Which of the 10 crystals that contain palladium reaches a volume per atom of 16.3 Å³, within 0.2 Å³? We answer this by calculating candidates one at a time with PET-OMat-S in UPET.

The mean atomic mass is already known for each candidate and is listed in the table below.

| candidate | mean atomic mass (u) |
|---|---|
| MnFeNi5Pd (Pmm2) | 63.83 |
| FePdB2 (Imma) | 45.97 |
| Co6CuPd (Pmm2) | 65.45 |
| PdPt2Si (P2_1/m) | 131.17 |
| Zr4Pd3PtSi3Ge (Pm) | 86.34 |
| Au7Pd (Fm-3m) | 185.65 |
| Zr2TiPdSi4 (Pm) | 56.13 |
| Ni5Pd3Si2Ge6 (Pm) | 69.04 |
| CuPdSi4 (R-3m) | 47.05 |
| Ba2Pd4Bi3P (P4mm) | 135.83 |

For crystals that contain palladium, previous results suggest that the mean atomic mass and the volume per atom tend to rise together: a higher mean atomic mass mostly means a larger volume per atom. The search makes use of this.

1. Our first calculation was for Co6CuPd. Its volume per atom is 11.6 Å³.
2. The result is below the target, which points to a crystal with a higher mean atomic mass. Next is PdPt2Si (131.17 u), giving 16.5 Å³.

This crystal is the one we were looking for, so the search stops here.